### Search for the biaxial strain in the (110) plane that gives LuS (rock salt) the wanted volume per atom

At which biaxial strain in the (110) plane does the volume per atom of LuS (rock salt) reach 18.551 Å³, within 0.030 Å³? This was determined with PBEsol calculations in SIESTA. Runs are restricted to -3, -2, -1 and 0 %.

The first run, at 0 %, gives 18.752 Å³. The value obtained so far is too high. Since stretching a crystal usually gives it more volume, the next run uses -2 %, which gives 18.342 Å³. Next, -1 % is chosen as the available setting nearest to -1.0 %, where a straight line through the last two results meets the target. It gives 18.552 Å³. That is close enough to 18.551 Å³, and the search concludes after three runs.